For SiPbTeC (R3m), we seek the pressure at which the mean nearest-neighbour distance comes to 2.128 Å within 0.001 Å, using r2SCAN+rVV10 calculations in the unnamed code. Calculations are available only at 0, 1, 2 and 3 GPa, so the answer must be chosen from these settings.

Starting at 0 GPa gives 2.131 Å.

It is known that pressure usually brings the atoms closer together. The present value is too high, so the search moves to 1 GPa and obtains 2.124 Å.

The target of 2.128 Å falls between the results for the neighbouring settings 0 GPa and 1 GPa, yet both miss it by more than the tolerance. The nearest result is 2.131 Å for 0 GPa. Linear interpolation places the target at about 0.4 GPa.